Selecting crystals of two elements by transverse speed of sound

Which of 9 crystals of two elements has a transverse speed of sound of 1.66 km/s, within 0.10 km/s? The transverse speed of sound is calculated with rev-vdW-DF2 in CP2K, one candidate at a time.

The table below lists the mean nearest-neighbour distance of every candidate, taken from earlier calculations.

| candidate | structure | mean nearest-neighbour distance (Å) |
|---|---|---|
| InSe | rock salt | 2.96 |
| KF | rock salt | 2.67 |
| YPd3 | Cu3Au type | 2.90 |
| NbN | rock salt | 2.21 |
| Ge3C | R3m | 2.16 |
| RbF | rock salt | 2.83 |
| TiB2 | P6/mmm | 1.96 |
| NbN | I4_1md | 2.23 |
| NaF | rock salt | 2.32 |

For crystals of two elements, earlier results indicate that the transverse speed of sound is mostly lower where the mean nearest-neighbour distance is larger. The choice of candidates follows this trend.

We start with KF: 2.73 km/s. Too high. Next is YPd3, whose mean nearest-neighbour distance is larger at 2.90 Å. Result: 2.46 km/s. Above target, so the search moves to InSe, with a larger mean nearest-neighbour distance (2.96 Å), and obtains 1.63 km/s. This is the crystal the search was looking for.